**A target mean nearest-neighbour distance among crystals that contain zirconium**

I look for a mean nearest-neighbour distance of 3.0425 Å, within 0.0300 Å, among 11 crystals that contain zirconium. The calculations are done with PET-OMat-S in UPET, one crystal at a time.

For every candidate the mean atomic mass is known in advance, as the following table shows.

```json
[
  {"candidate": "Zr3HfO8", "structure": "C2/m", "mean atomic mass (u)": 48.3},
  {"candidate": "ZrHfSi3", "structure": "Cc", "mean atomic mass (u)": 70.8},
  {"candidate": "ZrVSnC", "structure": "P3m1", "mean atomic mass (u)": 68.2},
  {"candidate": "Zr2Zn", "structure": "I4/mmm", "mean atomic mass (u)": 82.6},
  {"candidate": "Zr4AlN3", "structure": "P6_3/mmc", "mean atomic mass (u)": 54.2},
  {"candidate": "Zr3Hf3AlSn", "structure": "R3", "mean atomic mass (u)": 119.4},
  {"candidate": "ZrTi2VN4", "structure": "P2/m", "mean atomic mass (u)": 36.7},
  {"candidate": "Sr3Zr3Co2Ni2", "structure": "Cm", "mean atomic mass (u)": 77.2},
  {"candidate": "Zr3Cu", "structure": "Cu3Au type", "mean atomic mass (u)": 84.3},
  {"candidate": "Zr2Ti3MoN6", "structure": "Cm", "mean atomic mass (u)": 42.2},
  {"candidate": "ZrHfS4", "structure": "P2_1/c", "mean atomic mass (u)": 66.3}
]
```

Earlier results for crystals that contain zirconium show that those with a higher mean atomic mass mostly have a larger mean nearest-neighbour distance. I use this to guide my choice.

1. Starting with ZrHfS4, I get 2.5170 Å.
2. The result is too low. The next candidate should have a higher mean atomic mass, so I take Zr3Cu, with 84.3 u, and obtain 3.0513 Å.

This is close enough to the target of 3.0425 Å, so I stop here with this crystal after two runs.